# A screen of indium vacancies in crystals that contain arsenic for a chosen defect formation energy

This search looks among 9 indium vacancies in crystals that contain arsenic for one whose defect formation energy equals 3.06 eV, within 0.04 eV. Candidates are calculated one after the other with PBE in GPAW 26.7.0. Before the search begins, the maximum shift of a host atom of each candidate is taken from earlier calculations and listed in the table that follows.

```
candidate   crystal structure                                               defect  max. shift of a host atom (Å)
Ga5In2As7                  Cm           In vacancy (site 2 of 2), cell of 27 atoms                          0.401
AlIn3AsP3                  Pm           In vacancy (site 1 of 3), cell of 31 atoms                          0.288
AlInAs2                   R3m                         In vacancy, cell of 27 atoms                          0.460
In4As3P                   R3m           In vacancy (site 4 of 4), cell of 31 atoms                          0.247
In6As5P                  P3m1           In vacancy (site 1 of 6), cell of 35 atoms                          0.403
Al3In3As5P               P3m1           In vacancy (site 1 of 3), cell of 35 atoms                          0.183
Al3InAs4                 Amm2                         In vacancy, cell of 31 atoms                          0.428
In2AsP                    R3m  In vacancy (next to 1 As and 3 P), cell of 27 atoms                          0.342
In6Sb2As3P               P3m1           In vacancy (site 5 of 6), cell of 35 atoms                          0.695
```

Among indium vacancies in crystals that contain arsenic, a larger maximum shift of a host atom has mostly gone with a lower defect formation energy in earlier results. This trend guides the choice of candidates. The first candidate is the In vacancy in In6As5P, with a calculated defect formation energy of 3.23 eV. To bring the value down, the next candidate should have a larger maximum shift of a host atom. The choice is the In vacancy in AlInAs2, at 0.460 Å, which gives 3.07 eV. This crystal is the one that was looked for, so the search ends here.